# The ionisation energy of films that contain arsenic: a targeted search

Calculations with PBE in VASP 6.6.1 are used to identify which of 10 films that contain arsenic has an ionisation energy of 5.48 eV, within 0.03 eV. The candidates are treated one at a time. The table below gives, for each candidate, the band gap from earlier calculations.

| candidate | crystal structure | film | band gap (eV) |
|---|---|---|---|
| Al3GaAs3P(010) | Cm | 10.0 Å | 0.86 |
| GaAs(11-20) | wurtzite | 4.1 Å | 1.78 |
| GaIn2As2P(100) | I-4m2 | 4.2 Å | 1.31 |
| Al5GaAs6(10-10) | P31m | 12.1 Å | 1.33 |
| AlGa2Sb2As(010) | Imm2 | 4.3 Å | 1.06 |
| Ga3SbAs2(100) | I-4m2 | 4.2 Å | 0.95 |
| Al5SbAsP3(100) | – | 8 Å, Sb at the surface | 1.23 |
| RuOsAs4(110) | P2/m | 5.3 Å | 0.16 |
| Al5Sb2As3(110) | – | 10 Å, Sb at the surface | 0.28 |
| AlGa2InAs4(11-20) | R3m | 4.1 Å | 1.69 |

For films that contain arsenic, earlier results indicate that the ionisation energy is mostly higher where the band gap is larger. The choice of the next candidate follows this. The search begins with RuOsAs4(110), which gives 4.48 eV. With the value too low, GaAs(11-20) is chosen next for its larger band gap of 1.78 eV. Its result is 5.48 eV. This crystal is therefore the one sought, and the search ends.